The target is a band gap of 3.359 eV, with a tolerance of 0.100 eV, and the candidates are 12 crystals with the wurtzite structure. Their band gap is calculated one by one with LDA in FLEUR MaX-R8.1. Structural relaxation had been carried out with PBE before the properties were calculated.

For all candidates the mean atomic mass is available in advance, as shown below.

| candidate | mean atomic mass (u) |
|---|---|
| PtSi | 111.6 |
| MgTe | 76.0 |
| ZnTe | 96.5 |
| NbN | 53.5 |
| GaSb | 95.7 |
| ZnSe | 72.2 |
| AlN | 20.5 |
| CdSe | 95.7 |
| AlSb | 74.4 |
| GaP | 50.3 |
| GeSn | 95.7 |
| MgO | 20.2 |

Earlier results for crystals with the wurtzite structure indicate that a higher mean atomic mass mostly goes together with a smaller band gap. The choice of candidates was based on this. The first candidate is MgTe, and its band gap comes out as 2.133 eV. The value falls short of the target, and the search therefore moves to a lower mean atomic mass. For GaP, with a mean atomic mass of 50.3 u, the result is 1.114 eV. The calculation for GaP departs from the expected trend and moves away from the target. This indicates that other factors besides the mean atomic mass play a part. The search continues with the remaining candidates. Since the result lies below the target, the next candidate should have a lower mean atomic mass. This is MgO, with 20.2 u, and its calculation gives 3.301 eV. Since this lies within the tolerance, the crystal in question is the one sought, and the search stops after three runs.